The target is a density of 5.57 g/cm³ for SiGe3O8 (Immm), within 0.03 g/cm³. To find the biaxial strain in the (001) plane that gives it, runs with MACE-MPA-0 in MACE were made. Only the following settings are available for the runs: -3, -1.5, 0, +1.5 and +3 %.

A first run at +3 % results in 5.30 g/cm³. So far the value is too low. Since stretching a crystal usually lowers its density, the next setting lies on the side that corrects this, and 0 % gives 5.57 g/cm³. This lies within the tolerance, and the search ends here.